Target: a c-axis lattice thermal conductivity at 300 K of 24 W/(m K) for ZnS (zinc blende), within 1 W/(m K), set by biaxial strain in the (001) plane. Runs use PET-OMat-S in UPET. Calculations are available only at -3, -1.5, +1.5 and +3 %.

The search begins at −3 %, giving 42 W/(m K). With the first run at an extreme setting giving too high a value, the search can continue on one side only. It continues with −1.5 %, which gives 40 W/(m K).

The last step went the right way but not far enough, so the next run is at +1.5 %, further on. It gives 30 W/(m K). The last two runs, joined by a straight line, reach the target at about +3.3 %. The run at +3 %, the nearest setting, yields 24 W/(m K). This meets the target within the tolerance, and no further runs are needed.